Finding the biaxial strain in the (010) plane at which HfSn3O8 (Pmmm) reaches a target minimum direct gap

Which biaxial strain in the (010) plane gives HfSn3O8 (Pmmm) a minimum direct gap of 2.97 eV? We accept results within 0.05 eV. The calculations use GPAW 26.7.0 with GLLB-SC. We did not relax the structures again. They had been relaxed with PBEsol before. Only a fixed set of settings can be used. These are 0, +1.5, +3 and +4.5 %.

We start at 0 %. The result is 3.86 eV. We started at an extreme setting. The value there is too high. This leaves settings on one side only. Next comes +1.5 %, with a result of 3.55 eV. We draw a straight line through the last two results. It meets the target near +4.3 %. We run at +4.5 %, the closest setting, and get 2.95 eV. The result lies within the tolerance of the target value. We stop.